Which share of Ni replaced by Co gives Ni (fcc) a lattice parameter a of 3.5232 Å within 0.0008 Å? Runs with MEAM in LAMMPS answer this. The available settings are limited to 0, 12.5, 50 and 87.5 %.

First run at 12.5 % gives 3.5252 Å. Too high, direction unknown from one run. Second run at 50 % gives 3.5318 Å.

A straight line through the last two results points to about 1 %. The nearest setting, 0 %, gives 3.5214 Å. Search ended without a match. Results for the adjacent settings 0 % and 12.5 % enclose 3.5232 Å but are outside tolerance. 0 % comes closest with 3.5214 Å, and a straight line between the two crosses the target near 6 %.